Among 10 crystals that contain vanadium, we look for one with a density of states near the Fermi level of 0.164 states/eV per atom within 0.030 states/eV per atom, calculating candidates one at a time with HISS+SOC in the unnamed code. For all candidates, the mean atomic mass is known beforehand and listed below.

| candidate | mean atomic mass (u) |
|---|---|
| TiV2C (Cmcm) | 40 |
| V3MoN4 (P-6m2) | 38 |
| ZrV2C (Cmcm) | 51 |
| V3W (P4/mmm) | 84 |
| NbV3 (P4/mmm) | 61 |
| VMo7 (P4/mmm) | 90 |
| V6CN2 (P-31m) | 38 |
| NbVN2 (P3m1) | 43 |
| V3Mo (P4/mmm) | 62 |
| NbV2C (Cmcm) | 52 |

Earlier results for crystals that contain vanadium show that those with a higher mean atomic mass mostly have a higher density of states near the Fermi level, which guides the choice.

The search begins with NbV2C, with a density of states near the Fermi level of 0.259 states/eV per atom. Too high. The next candidate has a lower mean atomic mass: ZrV2C, at 51 u, gives 0.474 states/eV per atom. Contrary to the rule of thumb, the result moved away from the target with ZrV2C. Factors other than the mean atomic mass play a role, and we go on. Since the result is too high, we turn to a lower mean atomic mass and take V3MoN4 (38 u). It gives 0.174 states/eV per atom. The search therefore ends here, with this crystal as the one sought.